At which share of Al replaced by Ti does LaAlO3 (cubic perovskite) reach a density of 6.36 g/cm³, to within 0.01 g/cm³? This is settled by PBE calculations run in VASP. Of all possible settings, only 0, 33.3, 66.7 and 100 % can be used in a run.

At 100 %, the first calculation returns 6.30 g/cm³.

Undershoot on run one, taken at the limit of the settings. Moving inward to 33.3 %, the value is 6.36 g/cm³.

This meets the tolerance. Search finished.